The search covers 8 single layers, and ends when a candidate with an electron affinity of 4.6 eV, within 0.1 eV, is found. Each vdW-DF-C09 calculation is done in SIESTA 5.4.2. The geometries come from an earlier relaxation with PBEsol.

The candidates and their band gap, taken from earlier calculations, are shown below.

| candidate | band gap (eV) |
|---|---|
| Bi4Sb2Te6S3 | 0.8 |
| Hf2TiSnS8 | 0.6 |
| Zr2TiSnS8 | 0.6 |
| Bi4Sb2Te9 | 0.9 |
| Bi4Sb2S9 | 0.7 |
| ZrHfTiSnS8 | 0.6 |
| Bi4Sb2Te4S5 | 0.6 |
| Bi4Sb2Te2S7 | 1.0 |

Candidates are picked using a trend seen in earlier results for single layers, where a larger band gap mostly goes with a smaller electron affinity.

The first calculation, for Hf2TiSnS8, gives an electron affinity of 5.6 eV. The result exceeds the target, so a crystal with a larger band gap is needed. Bi4Sb2Te9, with 0.9 eV, gives 4.4 eV. Too low, so Bi4Sb2Te6S3 is chosen next for its smaller band gap of 0.8 eV. Its result is 4.6 eV. This is the crystal being sought, so the search ends here.